To identify a crystal with a band gap of 1.873 eV (tolerance 0.200 eV) among 8 crystals that contain thorium, r2SCAN+D3(BJ) calculations were run in the unnamed plane-wave code for one candidate at a time. The table below gives the volume per atom for each candidate, as obtained in previous calculations.

| candidate | volume per atom (Å³) |
|---|---|
| Th2SiGeO8 (I-4m2) | 13.853 |
| ThGeO4 (I4_1/a) | 12.679 |
| ThTe2I2 (C2/m) | 40.429 |
| ThAg2 (P6/mmm) | 22.404 |
| ThGeO4 (I4_1/amd) | 14.303 |
| ThS3 (P2_1/m) | 25.593 |
| ThSe2S (Pm) | 28.071 |
| Th2SeS5 (Pm) | 26.351 |

The choice was guided by earlier results for crystals that contain thorium, in which a larger volume per atom mostly went with a smaller band gap. The search began with ThTe2I2, which gave 1.057 eV. The next candidate, ThSe2S, was chosen for its smaller volume per atom of 28.071 Å³, because the previous value was too low. It gave 1.468 eV. From the last two results, a straight line indicated a volume per atom of about 15.893 Å³. Of the crystals not yet calculated, ThGeO4 (I4_1/amd) (14.303 Å³) was closest and gave 4.726 eV. Fitting a straight line to the last two points gave a volume per atom of roughly 26.360 Å³ for the target. The candidate nearest to this, Th2SeS5 (26.351 Å³), gave 1.884 eV. This crystal met the requirement, and the search ended after four runs.